### Adjusting strain along [0001] under uniaxial stress to reach a set mean nearest-neighbour distance for Cd2SeS (P3m1)

Objective: a mean nearest-neighbour distance of 2.5553 Å ± 0.0005 Å for Cd2SeS (P3m1), reached by adjusting the strain along [0001] under uniaxial stress. Method: PET-OMAD-S, run in UPET 0.3.1. Only -1.5, -0.75, 0, +0.75 and +1.5 % are available as settings for the runs.

A first run at 0 % gives a value of 2.5524 Å. The result so far is too low, and stretching a crystal usually moves its atoms apart. On that basis the search continues with +0.75 %, which returns 2.5550 Å. This agrees with the target within tolerance, which ends the search.